The target is a mean nearest-neighbour distance of 2.6700 Å for W2Te3Se (single layer), within 0.0006 Å. To find the share of W replaced by Mo that gives it, runs with PBEsol in VASP were made. At present, runs can be set up at 0, 25, 50, 75 and 100 % only.

The first run, at 75 %, gives 2.6666 Å. With the value below the target and only one run so far, a second run at 25 % is needed. It yields 2.6721 Å. Drawing a straight line through the last two results puts the target near 44 %, so the next run is at 50 %. It gives 2.6699 Å. The target of 2.6700 Å is met within the tolerance, and no further runs are needed.

All runs described above are listed below in the order in which they were made.

```
share replaced (%)	mean nearest-neighbour distance (Å)
75	2.6666
25	2.6721
50	2.6699
```